At which biaxial strain in the (0001) plane does the in-plane stress of SnS2 (CdI2 type) come to -1.8 GPa, within 0.2 GPa? This is determined with PET-MAD-S 1.6+D3(BJ) in UPET. The accessible settings are limited to -1, -0.5, +0.5 and +1 %.

The calculation at +1 % comes first and gives 1.6 GPa.

-0.5 % is chosen next because the value is too high and more stretching needs more tensile stress. It gives -0.8 GPa.

A straight line through the last two runs reaches the target at about -1.12 %. The nearest available setting, -1 %, gives -1.7 GPa.

The target is met at -1 %, with -1.7 GPa, after three runs.